Matching a wanted ionisation energy across films with (110) faces

The task is to find, among 8 films with (110) faces, a crystal whose ionisation energy is 6.01 eV within 0.05 eV. Each candidate is calculated in turn with PBE, using Quantum ESPRESSO 7.5.

Before the search, the band gap of each candidate is known from previous calculations, as listed below.

```
candidate,crystal structure,film,band gap (eV)
ZnS(110),zinc blende,5.8 Å,2.43
LiGaO2(110),P4/mmm,4.2 Å,1.24
GeO2(110),rutile,6.3 Å,1.75
AlCuS2(110),I-42d,3.8 Å,2.59
SiC(110),zinc blende,"18.6 Å, H-capped",1.61
AlInSbAs(110),P222_1,13.1 Å,0.83
GeSn(110),zinc blende,"11.0 Å, H-capped",0.31
CdS(110),zinc blende,12.4 Å,1.45
```

Guide for the search: in earlier results for films with (110) faces, a larger band gap mostly came with a higher ionisation energy.

We start with AlInSbAs(110) and obtain 4.86 eV.

This is too low, so the next candidate has a larger band gap: SiC(110), at 1.61 eV. It gives 5.07 eV.

Below the target: the next choice is ZnS(110), with a larger band gap of 2.43 eV, giving 6.05 eV.

This crystal is the one sought, and the search ends.